# Screening crystals of space group Amm2 that contain germanium for a given volume per atom

The aim is to find, among 9 crystals of space group Amm2 that contain germanium, a crystal whose volume per atom is 13.315 Å³ within 0.500 Å³. Each candidate is calculated in turn with PBEsol in VASP 6.6.1.

The table gives the mean atomic mass, already known, for every candidate.

| candidate | mean atomic mass (u) |
|---|---|
| Cr3Fe3Ge2 | 58.6 |
| CaGeSnPb5O2 | 129.9 |
| La2AuSi3Ge3 | 86.3 |
| GeSnO3 | 47.9 |
| Si3GeC4 | 25.6 |
| CdAu2GeTe4 | 136.2 |
| Cu4Hg2GeSnS8 | 68.9 |
| Ca2GaGe | 55.6 |
| Ti3Co2PtSi2Ge | 65.0 |

Earlier results for crystals of space group Amm2 that contain germanium link mean atomic mass and volume per atom: where the mean atomic mass is higher, the volume per atom is mostly larger. This rule guides the search. CdAu2GeTe4 comes first. Its volume per atom is 31.023 Å³. Too high, so the search moves to a lower mean atomic mass. GeSnO3, at 47.9 u, gives 13.350 Å³. Its result matches the target of 13.315 Å³ within the tolerance, and the search stops after two runs.